### Ta3Nb4N7 (C2/m): pressure needed for a given lattice parameter a

At which pressure does Ta3Nb4N7 (C2/m) have a lattice parameter a of 13.372 Å? Tolerance 0.004 Å. Runs use PET-OMAD-S in UPET. Settings are limited to 0, 1.5, 3 and 6 GPa. Other values cannot be run.

Initial setting 0 GPa. Got 13.393 Å. The result is too high. From physics, pressure usually shortens the lattice parameters. So the search goes to 1.5 GPa. It gives 13.374 Å. This meets the target of 13.372 Å. Done after two runs.